Screening crystals that contain strontium for a wanted value of density of states near the Fermi level

I search 12 crystals that contain strontium for a density of states near the Fermi level of 1.25 states/eV per atom, allowing 0.04 states/eV per atom. One candidate at a time, I compute the density of states near the Fermi level with rev-vdW-DF2 in CP2K. For each candidate I already know the volume per atom from earlier calculations:

```
candidate  structure  volume per atom (Å³)
SrPtGe3         I4mm                  21.5
Sr2AlPd2        Fdd2                  24.6
SrPd2P2       I4/mmm                  17.9
SrPd2As2      I4/mmm                  20.4
BaSr4           R-3m                  56.1
SrPd2Sb2      I4/mmm                  24.7
SrCu2Sb2      P4/nmm                  23.3
NaSrInHg      P4/nmm                  29.4
CsSr4           R-3m                  60.2
SrAg2Ge2      I4/mmm                  22.1
Sr2TiNbO6     P4/mmm                  12.8
SrAlGe         P-6m2                  25.6
```

Among crystals that contain strontium, a larger volume per atom has mostly gone with a higher density of states near the Fermi level in earlier results, and this guides my choice.

First I calculate SrCu2Sb2: 0.32 states/eV per atom.

To bring the value up I need a larger volume per atom, so I calculate CsSr4 (60.2 Å³) and find 1.27 states/eV per atom.

The result is within the tolerance, so this is the crystal I wanted.